## Finding a crystal with a set mean nearest-neighbour distance among crystals that contain tin

There are 13 candidates, all crystals that contain tin. The goal is a mean nearest-neighbour distance of 2.77 Å, with a tolerance of 0.03 Å. Calculations use PET-MAD-S 1.6 in UPET 0.3.1, one crystal at a time.

Below, each candidate appears with its known mean atomic mass.

| candidate | mean atomic mass (u) |
|---|---|
| YPt2SnP (P4/nmm) | 126 |
| Cd2SnF6 (Cmmm) | 51 |
| Sn5PbTe6 (C2/m) | 131 |
| CaSnO2 (R3m) | 48 |
| ZnSn (I-4m2) | 92 |
| Si4Sn3C (Pmm2) | 60 |
| Si5GeSn2 (Cm) | 56 |
| GeSnTeSe (Cm) | 99 |
| AgSn (P4/mmm) | 113 |
| Si3Sn (C2/m) | 51 |
| SnPSe3 (P2_1/c) | 77 |
| GeSn2C (P-4m2) | 81 |
| Li2Sn5 (P4/mbm) | 87 |

The choice is guided by earlier results for crystals that contain tin. There, a higher mean atomic mass usually means a larger mean nearest-neighbour distance.

The search starts with Cd2SnF6. The result is 2.37 Å.

Too low. GeSn2C, with a higher mean atomic mass of 81 u, comes next. It yields 2.35 Å.

GeSn2C breaks the rule of thumb. Its result lies further from the target. So the mean atomic mass is not all that counts. As the result falls short of the target, the next candidate should have a higher mean atomic mass. AgSn, with 113 u, yields 3.11 Å.

By a linear estimate, the target lies near a mean atomic mass of 99 u. The next candidate is GeSnTeSe (99 u), the closest left. It gives 2.78 Å.

The result matches 2.77 Å. This crystal is the answer.